## Sheets that contain indium screened for ionisation energy

The task is to identify which of 8 sheets that contain indium has an ionisation energy within 0.1 eV of 5.7 eV, calculating the ionisation energy with LDA in VASP for one candidate at a time. Crystal structures were taken from earlier PBE+D3(BJ) relaxations. Values of band gap from earlier calculations are available for all candidates and are shown in the following table.

\begin{tabular}{lrr}
\hline
candidate & form & band gap (eV) \\
\hline
In2NCl & single layer & 1.0 \\
InSe & single layer & 1.5 \\
GaInS2 & 2 layers & 1.4 \\
InBrO & 2 layers & 2.0 \\
GaInTeSe & single layer & 1.2 \\
GaInSe2 & 4 layers & 0.6 \\
GaInSeS & 3 layers & 0.8 \\
InS & 2 layers & 1.8 \\
\hline
\end{tabular}

Within sheets that contain indium, earlier results link a larger band gap to a higher ionisation energy in most cases. Candidates are chosen with this in mind.

The first candidate is GaInS2, with an ionisation energy of 6.1 eV. Too high. Next is GaInTeSe, whose band gap is smaller at 1.2 eV. Result: 5.7 eV. This crystal meets the target of 5.7 eV, and the search stops here.